This search looks for the share of Ga replaced by Cd that brings the lattice parameter c of Ga2SbP (R3m) to 20.5104 Å (tolerance 0.0600 Å). Calculations use LDA in CP2K. The available settings are limited to 0, 7.14, 12.5 and 25 %, and the answer must be sought among these.

The first run, at 7.14 %, gives 20.2450 Å. Below target. A second run at 25 % should show the direction. It gives 21.1401 Å. The linear estimate says about 12.4 %. We ran the nearest available setting, 12.5 %, and got 20.4737 Å. That matches 20.5104 Å within the tolerance. Search finished.